## Search for a specified maximum gap near the Fermi level among caesium-doped crystals

This memo describes a search among 11 caesium-doped crystals for one with a maximum gap near the Fermi level of 1.06 eV, within 0.20 eV. Candidates are calculated one by one with r2SCAN in the unnamed code. The candidates and their distance to the site's neighbours, as obtained in earlier calculations, are listed in the table below.

| candidate | crystal structure | defect | mean distance to neighbours (Å) |
|---|---|---|---|
| K3TaO8 | I-42m | Cs-doped, cell of 24 atoms | 2.8918 |
| KNaMg2F6 | P4/mmm | Cs-doped, cell of 40 atoms | 2.9144 |
| Ba5Ta4O15 | P-3m1 | Cs-doped, cell of 24 atoms | 2.9204 |
| BaWO4 | I4_1/a | Cs-doped, cell of 24 atoms | 2.9540 |
| KSn2Cl5 | I4/mcm | Cs-doped, cell of 32 atoms | 3.5443 |
| RbCOF3 | P2_1/c | Cs-doped, cell of 48 atoms | 3.2852 |
| K2Ge2Pb2O7 | P-3 | Cs-doped, cell of 39 atoms | 3.0815 |
| Ba2MgAs2 | Cmc2_1 | Cs-doped, cell of 30 atoms | 3.5213 |
| BaYAgTe3 | Cmcm | Cs-doped, cell of 36 atoms | 3.7839 |
| Ba2ZrO4 | I4/mmm | Cs-doped, cell of 35 atoms | 3.0616 |
| Ba4Zr3O10 | I4/mmm | Cs-doped, cell of 34 atoms | 2.9884 |

Within caesium-doped crystals, earlier results show a smaller maximum gap near the Fermi level for most of those with a larger distance to the site's neighbours. This serves as a guide in choosing among the candidates.

1. A first calculation, for Cs-doped RbCOF3, gives 7.11 eV.
2. With the result too high, a candidate with a larger distance to the site's neighbours is selected, namely Cs-doped BaYAgTe3 at 3.7839 Å. It yields 1.14 eV.

This crystal matches the target of 1.06 eV within the tolerance. The search ends after two runs.